## Finding a target maximum atomic spin moment among films with (11-20) faces

Which of 8 films with (11-20) faces has a maximum atomic spin moment of 3.73 μB, within 0.10 μB? We calculate the maximum atomic spin moment for one candidate at a time, with PBE in CP2K 2026.2. The atomic positions and cells had been relaxed with PBEsol before these runs. We already have the density of states near the Fermi level for all candidates from earlier calculations. They are listed below.

<table>
<tr><th>candidate</th><th>crystal structure</th><th>film</th><th>DOS within 0.2 eV of the Fermi level (states/eV per atom)</th></tr>
<tr><td>SrMn2As2(11-20)</td><td>P-3m1</td><td>7.9 Å</td><td>0.702</td></tr>
<tr><td>Co3Ge2(11-20)</td><td>P-6m2</td><td>3.9 Å</td><td>1.255</td></tr>
<tr><td>TiCrSb2(11-20)</td><td>P-3m1</td><td>6.1 Å</td><td>0.611</td></tr>
<tr><td>NiCu(11-20)</td><td>WC type</td><td>6.2 Å</td><td>1.047</td></tr>
<tr><td>FePt(11-20)</td><td>R-3m</td><td>5.4 Å</td><td>0.909</td></tr>
<tr><td>CrSb(11-20)</td><td>NiAs type</td><td>3.9 Å</td><td>0.394</td></tr>
<tr><td>CoNiCu(11-20)</td><td>P3m1</td><td>6.2 Å</td><td>1.048</td></tr>
<tr><td>HfTiN2(11-20)</td><td>P-6m2</td><td>7.4 Å</td><td>0.725</td></tr>
</table>

The density of states near the Fermi level helps us here. In earlier results for films with (11-20) faces, crystals with a higher density of states near the Fermi level mostly had a smaller maximum atomic spin moment.

We start with CoNiCu(11-20). The result is 2.01 μB.

This lies below the target. So we move to a lower density of states near the Fermi level. HfTiN2(11-20) has 0.725 states/eV per atom and gives 0.00 μB.

The rule of thumb did not work for HfTiN2(11-20). Its result lies further from the target. The density of states near the Fermi level is only part of the story. We go on. We need a higher value, so we choose TiCrSb2(11-20) with its lower density of states near the Fermi level of 0.611 states/eV per atom. It gives 3.80 μB.

This is the crystal we want. It took three runs to find it.